Matching a set density among crystals of space group P3m1 that contain phosphorus

Among 13 crystals of space group P3m1 that contain phosphorus, the search looks for a density of 5.239 g/cm³, within 0.040 g/cm³. Each candidate is calculated in turn with r2SCAN in VASP 6.6.1. Each candidate's mean atomic mass is known beforehand, as listed below.

| candidate | mean atomic mass (u) |
|---|---|
| Ga2SbP | 73.05 |
| Ga4SbP3 | 61.70 |
| Ga3P2N | 47.52 |
| In2PN | 68.66 |
| GaIn2P3 | 65.38 |
| Ga3As2P | 65.00 |
| Ga2InP3 | 57.86 |
| Ga3Sb2P | 80.61 |
| Ga4AsP3 | 55.84 |
| Ga3AsP2 | 57.67 |
| AlGa2P3 | 43.23 |
| In3P2N | 70.07 |
| Ga4Sb3P | 84.39 |

The choice is guided by earlier results for crystals of space group P3m1 that contain phosphorus: where the mean atomic mass is higher, the density is mostly higher as well.

For Ga4SbP3, the first candidate, the result is 4.602 g/cm³. That is too low, so a crystal with a higher mean atomic mass is next: Ga2SbP, at 73.05 u. It gives 4.965 g/cm³. A straight line through the last two results puts the target at a mean atomic mass of about 81.62 u. Of those left, Ga3Sb2P comes nearest (80.61 u) and gives 5.158 g/cm³. A linear estimate gives a mean atomic mass of about 83.78 u. The closest remaining candidate is Ga4Sb3P, at 84.39 u, with 5.258 g/cm³. This crystal is the one looked for, found after four runs.